# Ge3Sn (R3m): finding the strain along [0001] under uniaxial stress that gives a chosen uniaxial stress

Which strain along [0001] under uniaxial stress gives Ge3Sn (R3m) a uniaxial stress of −2.180 GPa, within 0.200 GPa? To find out, we ran PBEsol calculations in GPAW 26.7.0 at several settings. We were able to run the calculations at -2, -1, +1 and +2 %, and at no other settings.

At −1 %, the starting point, the result is −1.107 GPa. With the value too high, the choice of the next setting follows from the fact that more stretching needs more tensile stress. Accordingly, −2 % is tried next, and it yields −2.226 GPa. This is within the tolerance of the target, so the search ends here.